Screening crystals that contain molybdenum by volume per atom

Target: a volume per atom of 16.47 Å³, within 0.20 Å³. Candidates: 9 crystals that contain molybdenum. Each is calculated in turn with PBEsol, using VASP. Known beforehand is the mean atomic mass of every candidate:

```
candidate    structure  mean atomic mass (u)
ReWMo2O12         I4mm                  47.1
MoSnPbC           Pmm2                 108.5
WMoB2            I-4m2                  75.4
WMoO4           P2_1/c                  57.3
Sr4Fe3MoO12     P4/mmm                  40.3
NaMo2O4         spinel                  39.8
TaWMoP3           Amm2                  92.3
TaNbMo2           Cmm2                 116.4
Ta2WMo            Immm                 160.4
```

In earlier results for crystals that contain molybdenum, mean atomic masses and volumes per atom mostly rise together. A higher mean atomic mass thus suggests a larger volume per atom.

The first candidate is WMoB2. Its volume per atom comes out as 10.23 Å³.

To raise the result, the next crystal has a higher mean atomic mass: TaNbMo2, 116.4 u, giving 16.37 Å³.

This matches the target of 16.47 Å³, so this crystal is the one sought. The search ends after two runs.